For TiWN2 (R-3m), the pressure giving a Fermi velocity of 6.23 ×10⁵ m/s (within 0.01 ×10⁵ m/s) is determined by r2SCAN+rVV10 calculations in VASP. Calculations are available only at 0, 1.5, 3 and 6 GPa.

We start at 0 GPa and obtain 6.16 ×10⁵ m/s. With the value of the first run too low at the extreme setting, the search can proceed in one direction only. It continues with 3 GPa, giving 6.22 ×10⁵ m/s. This lies within the tolerance, and the search is complete.